**Identification of a crystal with a specified effective hole mass among crystals of space group R-3**

For 10 crystals of space group R-3, the task is to find one whose effective hole mass equals 0.641 mₑ within 0.040 mₑ, by calculating the effective hole mass of single candidates in VASP 6.6.1 with PBE+D3(BJ).

Values of band gap from earlier calculations are given for all candidates in the following table.

\begin{tabular}{lr}
\hline
candidate & band gap (eV) \\
\hline
ZrHf2S6 & 0.8 \\
PI3 & 1.9 \\
CaAsTe3 & 0.8 \\
ScCl3 & 3.6 \\
CaSbSe3 & 1.2 \\
SrSbSe3 & 1.3 \\
MgSbSe3 & 0.8 \\
BiI3 & 2.4 \\
AsI3 & 2.0 \\
HfSn2S6 & 0.5 \\
\hline
\end{tabular}

The choice of candidates is guided by earlier results for crystals of space group R-3, in which a larger band gap mostly goes with a larger effective hole mass. Starting with ScCl3, a value of 1.517 mₑ was obtained. To bring the value down, the search moved to a smaller band gap: SrSbSe3, with 1.3 eV, gave 1.215 mₑ. Since the value was above the target, HfSn2S6 was tried next, with a smaller band gap of 0.5 eV. The result was 0.547 mₑ. To bring the value up, the next pick had a larger band gap. It was ZrHf2S6, whose band gap was 0.8 eV, and the result was 0.641 mₑ. The target of 0.641 mₑ is thereby met within the tolerance, and this crystal is identified as the one sought.